For ZnO (zinc blende), the thickness of a film with (110) faces was sought at which the electron affinity equalled 4.78 eV to within 0.01 eV. All runs used PBEsol in GPAW. Runs were possible only at 6.4, 8.1, 9.7 and 11.3 Å.

Run one was done at 9.7 Å and gave 4.90 eV.
Too high. A further run at 8.1 Å was made to establish the direction and returned 4.78 eV.
The result met the target of 4.78 eV within the tolerance, so no further runs were made.